Search over biaxial strain in the (001) plane for a target minimum direct gap in Cd3TeO6 (P2_1/c)

The target is a minimum direct gap of 0.663 eV for Cd3TeO6 (P2_1/c), within 0.010 eV. To find the biaxial strain in the (001) plane that gives it, runs with PBEsol in GPAW were made. Only the following settings are available for the runs: -1, 0, +1 and +2 %.

With the first setting, 0 %, the value is 0.603 eV. Since the value is too low and the direction is not yet known, a second run follows at −1 %, giving 0.667 eV. This lies within the tolerance, and the search ends here. About −0.94 % would give exactly 0.663 eV, interpolating between the runs.